# Which pressure gives Sr2NbWO6 (P4/m) the volume per atom we want?

At which pressure does the volume per atom of Sr2NbWO6 (P4/m) reach 12.4 Å³, to within 0.1 Å³? Calculations with LDA in SIESTA 5.4.2 can answer that. Runs are possible at 0, 4, 8 and 12 GPa, and at no other settings.

The search opens at 12 GPa, with a result of 11.8 Å³.

It is well established that pressure lowers the volume per atom. Given that the current value is too low, 8 GPa is the natural next choice, and it yields 12.0 Å³.

A straight line through the last two runs reaches the target at about 0.0 GPa. The nearest available setting is 0 GPa, which gives 12.4 Å³.

Close enough: the search is complete.